We seek the biaxial strain in the (001) plane at which the strain normal to the plane of Pb8SeS7 (P2/m) comes to 1.619 %, within 0.200 %. Each run is a calculation with PBEsol in VASP 6.6.1. The settings open to calculation are -1.5, -0.75, +0.75 and +1.5 %.

Starting at +1.5 %, we obtain -1.673 %. The value so far is too low. It is known that a crystal that is stretched in a plane usually gets thinner across it. The next setting is therefore +0.75 %, on the side this points to. It gives -0.815 %. A straight line through the last two runs reaches the target at about -1.38 %. The nearest available setting is -1.5 %, and it gives 1.663 %. This meets the target of 1.619 % within the tolerance. The search stops after three runs.